**Locating the biaxial strain in the (001) plane that gives Ba3ZrTi2O9 (Pmm2) a chosen volume per atom**

Target: a volume per atom of 14.47 Å³ for Ba3ZrTi2O9 (Pmm2), within 0.04 Å³. The setting varied is biaxial strain in the (001) plane, and each run uses PBE in VASP 6.6.1. Runs can be performed only at 0, +1.2, +2.4 and +3.6 %.

Starting at 0 % gives 13.97 Å³.

With the result too low and given that stretching a crystal usually gives it more volume, the search moves to +2.4 %: 14.36 Å³.

By a linear estimate the target lies at about +3.1 %. The nearest setting is +3.6 %, and it returns 14.57 Å³.

No available setting gives 14.47 Å³ within the tolerance. The neighbouring settings +2.4 % and +3.6 % bracket it, and +3.6 % is the closer, with 14.57 Å³. On a straight line between them, the target is reached at about +3.0 %.